Goal: a maximum zone-centre phonon frequency without LO shift of 834.2 cm⁻¹, to within 20.0 cm⁻¹. The candidates are 10 crystals that contain silicon. PET-OMat-S calculations in UPET are run for one at a time.

Earlier calculations give the mean nearest-neighbour distance of each candidate. The table lists them.

| candidate | structure | mean nearest-neighbour distance (Å) |
|---|---|---|
| Si3PbC4 | P3m1 | 1.9229 |
| Nb2Si2Ge3C | Amm2 | 2.1902 |
| Ir2RuSi6 | I4/mmm | 2.4641 |
| Gd2SiGe | Amm2 | 2.8089 |
| Mo3Si3C5 | Cm | 1.9170 |
| Cr3Si | Fm-3m | 2.4829 |
| Cr5AlSi4 | P4/mmm | 2.5094 |
| LaIrSi3 | I4mm | 2.5486 |
| Ni3Cu3Si2 | Pmm2 | 2.4789 |
| Si5SnC6 | P31m | 1.9153 |

For crystals that contain silicon, earlier results help. When the mean nearest-neighbour distance is larger, the maximum zone-centre phonon frequency without LO shift is mostly lower. The choice follows this trend.

For Nb2Si2Ge3C, the first candidate, the calculation gives 745.4 cm⁻¹. The value is below the target. Next is Mo3Si3C5, with a smaller mean nearest-neighbour distance of 1.9170 Å. It gives 826.2 cm⁻¹. This is within the tolerance. It is the crystal we were looking for.